## A target density among crystals of space group Amm2

Here the target is a density of 3.76 g/cm³, within 0.30 g/cm³. There are 17 crystals of space group Amm2 to choose from. We work through them one at a time with SevenNet-0 in SevenNet.

For each candidate we already have the mean atomic mass:

```
candidate      mean atomic mass (u)
CoNiCu4Sn2                     76.2
Nb4Cr4CN3                      52.8
SrCa3Zn2N4                     39.5
CoIr3Ru2                      139.6
KTi2BiO6                       44.0
Al8Co3Ir5                      84.6
ZrHf2SnPb4O12                  79.4
Li8GePbO8                      25.7
BaCaRu2O6                      47.6
CoCu2Mo                        70.5
Sc2SiGe                        47.7
Y2Re4SiGeC2                   104.7
Mg3ZnS3O                       31.3
Ga3InP4                        56.0
Nb2SbO7F                       39.9
KYHf2O6                        58.1
Ta2Nb2WMoP6                    84.4
```

We use a rule from earlier results for crystals of space group Amm2. A higher mean atomic mass usually comes with a higher density. This guides the choice. The first candidate is CoCu2Mo. Its density comes out at 9.30 g/cm³. This is above the target. Next comes Li8GePbO8, whose mean atomic mass is lower: 25.7 u. It gives 3.99 g/cm³. This is the crystal we were looking for.